The aim is the biaxial strain in the (001) plane giving SiGe (P2_1/m) a mean nearest-neighbour distance of 2.3895 Å, within 0.0020 Å, found by PBE calculations in GPAW. Values exist only at -2, -1, 0, +1 and +2 %, with no intermediate settings.

Initially, at 0 %, the value is 2.3982 Å.

The result is too high, and because stretching a crystal usually moves its atoms apart, the correction points toward -2 %. The run there gives 2.3810 Å.

A linear estimate places the target at about -1.0 %. The run at the nearest setting, -1 %, yields 2.3894 Å.

With 2.3894 Å at -1 %, the target of 2.3895 Å is met in three runs.